Locating a required Debye temperature among crystals of space group Cm

The question is which of 12 crystals of space group Cm has a Debye temperature of 483.11 K, within 20.00 K. The Debye temperature is calculated for one candidate at a time with SevenNet-l3i5 in SevenNet 0.13.0.

The table below gives the known mean atomic mass of every candidate.

| candidate | mean atomic mass (u) |
|---|---|
| W3Ge2SnO15 | 50.26 |
| ZnCd4HgTe3Se3 | 111.28 |
| ZrTi2NbSi8 | 42.05 |
| Cd3HgTe2S2 | 107.14 |
| ScAl3O6 | 22.19 |
| AlGaIn6N8 | 56.11 |
| Cu2HgSiTeSeS2 | 78.31 |
| Cd2Cu2SeS3 | 65.88 |
| AlGa5P3N3 | 42.55 |
| Sc2SiSnO7 | 31.70 |
| Ni2Pt7Ir | 167.52 |
| Si3GeC2 | 30.15 |

Earlier results for crystals of space group Cm show that those with a higher mean atomic mass mostly have a lower Debye temperature. This guides the choice of candidates.

The first candidate is Ni2Pt7Ir, with a calculated Debye temperature of 255.23 K.

To bring the result up, a candidate with a lower mean atomic mass is needed. The next calculation is for ZnCd4HgTe3Se3, with a mean atomic mass of 111.28 u, and gives 154.64 K.

The value for ZnCd4HgTe3Se3 lies further from the target than before, although the rule of thumb suggested otherwise. Factors other than the mean atomic mass therefore play a role. The search is continued. As the value is too low, a candidate with a lower mean atomic mass is selected, namely Sc2SiSnO7, with 31.70 u. Its result is 490.68 K.

The crystal thus meets the target of 483.11 K, and the search concludes.